The aim is to identify, among 11 films that contain oxygen, one with an ionisation energy of 6.906 eV (within 0.100 eV), calculating candidates one after another with PBE in the unnamed code.

Earlier calculations provide the mean nearest-neighbour distance of each candidate, as given in the table below.

```json
[
  {"candidate": "RbScO2(11-20)", "crystal structure": "P6_3/mmc", "film": "6.6 Å", "mean nearest-neighbour distance (Å)": 2.195},
  {"candidate": "GdScO3(100)", "crystal structure": "Pnma", "film": "5.8 Å", "mean nearest-neighbour distance (Å)": 2.053},
  {"candidate": "In2O3(100)", "crystal structure": "C2/m", "film": "19.3 Å", "mean nearest-neighbour distance (Å)": 2.089},
  {"candidate": "Sr2NiWO6(100)", "crystal structure": "I4/m", "film": "11.2 Å", "mean nearest-neighbour distance (Å)": 2.004},
  {"candidate": "FeCuSeO(11-20)", "crystal structure": "P3m1", "film": "5.2 Å", "mean nearest-neighbour distance (Å)": 2.023},
  {"candidate": "SiO2(001)", "crystal structure": "P4_2/mnm", "film": "6.7 Å", "mean nearest-neighbour distance (Å)": 1.718},
  {"candidate": "Ca4P2O(100)", "crystal structure": "I4/mmm", "film": "11.3 Å", "mean nearest-neighbour distance (Å)": 2.518},
  {"candidate": "Ba2MnO3(001)", "crystal structure": "C2/c", "film": "12.7 Å", "mean nearest-neighbour distance (Å)": 2.194},
  {"candidate": "In2WO6(001)", "crystal structure": "P4_2/mnm", "film": "9.6 Å", "mean nearest-neighbour distance (Å)": 1.974},
  {"candidate": "Mg2ZnO3(001)", "crystal structure": "Immm", "film": "9.1 Å", "mean nearest-neighbour distance (Å)": 2.047},
  {"candidate": "Rh2O3(0001)", "crystal structure": "R-3c", "film": "7.0 Å", "mean nearest-neighbour distance (Å)": 1.983}
]
```

For films that contain oxygen, earlier results indicate that the ionisation energy is mostly lower where the mean nearest-neighbour distance is larger. This relation was used to choose candidates. The first candidate is Rh2O3(0001), with a calculated ionisation energy of 4.879 eV. Below target. Next is SiO2(001), chosen for its smaller mean nearest-neighbour distance (1.718 Å), with the result 6.891 eV. This crystal is therefore the one sought, and the search ends here.